Among 13 crystals of space group Pmmm that contain platinum, we seek one with a degree of spin polarisation near the Fermi level of 41 % ± 2 %, computing candidates in turn with PBE using VASP 6.6.1.

Earlier calculations give the volume per atom of each candidate:

```
candidate	volume per atom (Å³)
FeCoPt2	13.774
TiFeNiPt	13.212
AlCoNiPt	12.703
NiPdPt2	14.489
CoNiCuPt	12.543
Ni2PdPt	13.324
MnFePd5Pt	14.864
MnFePt2	14.501
Ni5Pt	11.804
FeNiPt2	13.691
CoCuAgPt	14.298
FeNiAuPt	14.214
NiCuAgPt	13.982
```

Earlier results for crystals of space group Pmmm that contain platinum show that a larger volume per atom mostly goes with a lower degree of spin polarisation near the Fermi level, which guides the choice.

1. We start with TiFeNiPt, whose degree of spin polarisation near the Fermi level comes out as 81 %.
2. The result exceeds the target. Next is MnFePt2, with a larger volume per atom of 14.501 Å³, which yields 40 %.

The search stops here: this is the crystal sought.